This search looked for the strain along [111] under uniaxial stress at which MgSe (rock salt) had a volume per atom of 20.23 Å³, within 0.02 Å³. All runs used PBEsol in the unnamed plane-wave code. Runs could be carried out only at -4.5, -3, -1.5 and 0 %.

A first run was made at -1.5 %. It gave 20.07 Å³. The result was too low, and it is known that stretching a crystal usually gives it more volume. The search therefore moved to 0 %, which gave 20.23 Å³. This met the requirement, and no further runs were made.